The lattice parameter a of V3Sb2 (R-3m) is to be brought to 5.569 Å, within 0.002 Å. The required share of Sb replaced by Bi is found by runs with LDA, done in SIESTA 5.4.2. Calculations can be carried out at 0, 25, 50, 75 and 100 %, and at no other settings.

First, 75 % is tried. It gives 5.562 Å. This is too low. From one run, the direction is not known. So a second run is made at 25 %. It gives 5.480 Å. The direction was wrong. A run on the other side, at 100 %, gives 5.573 Å. The target of 5.569 Å is bracketed by 75 % and 100 %. These settings are neighbours, so nothing lies between them. Neither result is within the tolerance. 100 % gives the closest value, 5.573 Å. The estimate from a straight line between the two is about 91 %.